Task: among 12 crystals that contain sulfur, find one whose longitudinal speed of sound is 4.5 km/s, within 0.1 km/s. The longitudinal speed of sound comes from PET-MAD-S 1.6 calculations in UPET, done one at a time. The mean atomic mass of every candidate is known beforehand:

| candidate | structure | mean atomic mass (u) |
|---|---|---|
| BeAg2PbS4 | I-42m | 70.0 |
| MgZn3HgS5 | R3m | 58.1 |
| Zn4SeS3 | P3m1 | 54.6 |
| Al4Cd2Se5S3 | Cm | 58.8 |
| GaIn3Cd2S8 | C2 | 64.0 |
| Zn4Te2SeS | Cm | 78.5 |
| Sn4Se5S3 | Cm | 80.5 |
| Zn3Cd2SeS4 | R3m | 62.8 |
| Ge3Se2S | P-3m1 | 68.0 |
| CdS | zinc blende | 72.2 |
| Cd2Hg2SeS3 | Pmm2 | 100.1 |
| Cs2HgTeS | Pmc2_1 | 125.2 |

Among crystals that contain sulfur, a higher mean atomic mass mostly goes with a lower longitudinal speed of sound, according to earlier results. The search uses this as a guide. The first calculation, for Al4Cd2Se5S3, gives 5.1 km/s. The result is above the target. A crystal with a higher mean atomic mass is next, CdS at 72.2 u, and it gives 4.1 km/s. A straight line through the last two results puts the target at a mean atomic mass of about 66.8 u. Of the remaining candidates, Ge3Se2S comes nearest, with 68.0 u, and gives 4.5 km/s. This crystal is the one that was looked for, and the search ends after three runs.